**Exercise: choosing among crystals of three elements by longitudinal speed of sound**

Exercise: which of 8 crystals of three elements has a longitudinal speed of sound of 6.0 km/s, within 0.2 km/s? The longitudinal speed of sound is calculated with MACE-MPA-0+D3(BJ) in MACE 0.3.16, one candidate at a time.

Start from mean nearest-neighbour distance, known for each candidate from earlier calculations.

<table>
<tr><th>candidate</th><th>mean nearest-neighbour distance (Å)</th></tr>
<tr><td>ScTiO3 (Pmn2_1)</td><td>2.07</td></tr>
<tr><td>Al5GaN6 (R32)</td><td>1.89</td></tr>
<tr><td>ZrGeO4 (P4/nbm)</td><td>1.87</td></tr>
<tr><td>AlInO3 (R-3)</td><td>1.94</td></tr>
<tr><td>NbAu3Se4 (P-43m)</td><td>2.56</td></tr>
<tr><td>CsZnCl3 (cubic perovskite)</td><td>2.70</td></tr>
<tr><td>SrZn2O3 (Immm)</td><td>2.12</td></tr>
<tr><td>Ba3SrO8 (Immm)</td><td>1.88</td></tr>
</table>

Earlier results for crystals of three elements show that a larger mean nearest-neighbour distance mostly goes with a lower longitudinal speed of sound. This guides the choice. The first candidate is ScTiO3, with a longitudinal speed of sound of 8.2 km/s. To bring the value down, we choose a larger mean nearest-neighbour distance. SrZn2O3 has 2.12 Å and gives 5.9 km/s. This is the crystal sought, found after two runs.